**A crystal of the required density among crystals of three elements**

We searched among 9 crystals of three elements for one with a density of 2.9 g/cm³, within 0.1 g/cm³, calculating the density of one candidate at a time with PBE+D3(BJ) in VASP 6.6.1. For every candidate, the mean atomic mass had been known beforehand. The table below gave it.

| candidate | structure | mean atomic mass (u) |
|---|---|---|
| GaIn3Se6 | R3 | 88.8 |
| ScPd5I2 | I4/mmm | 103.9 |
| InAuBr2 | P3m1 | 117.9 |
| LiLaO2 | P4/mmm | 44.5 |
| NbPtSe4 | C2/m | 100.6 |
| NbWSe4 | P-6m2 | 98.8 |
| WMoTe4 | C2/m | 131.7 |
| InB6P7 | Fmm2 | 28.3 |
| CuSnO2 | Imma | 53.6 |

For crystals of three elements, earlier results indicated that a higher mean atomic mass mostly went with a higher density. We used this to choose among the candidates.

We began with CuSnO2 and obtained 5.3 g/cm³.

Since the last result was too high, a candidate with a lower mean atomic mass was taken. For InB6P7 (28.3 u), 2.8 g/cm³ was obtained.

The result was within the tolerance of the target, which identified this crystal as the one sought.